At which biaxial strain in the (100) plane does the volume per atom of SnSiO4 (Cmmm) reach 10.202 Å³, within 0.020 Å³? This is determined here through PBE calculations in the unnamed code. Calculations are available only at the following settings: -1.6, -0.8, 0, +0.8 and +1.6 %.

The first run, at +1.6 %, gives 10.448 Å³. At this stage the result is too high. It is known that stretching a crystal usually gives it more volume. The search therefore moves to 0 %, where the value is 10.201 Å³. This meets the target within the tolerance. The search concludes after two runs. Interpolation between the calculated points gives about +0.006 % for a value of exactly 10.202 Å³.